For HfVSe4 (P2/m), the maximum atomic spin moment depends on biaxial strain in the (100) plane. Which value gives 1.18 μB, within 0.01 μB? PBE+D3(BJ) calculations in VASP decide. We may pick from -1.5, -0.75, 0, +0.75 and +1.5 %. No other setting can be run.

At 0 %, the first run gives 1.24 μB. Too high, then. With one run, the direction is not yet clear. We try -0.75 % next and get 1.21 μB. The linear estimate from the last two runs is -1.50 %. Nearest to that is -1.5 %, which gives 1.18 μB. Close enough. The target of 1.18 μB is reached, and the search ends after three runs.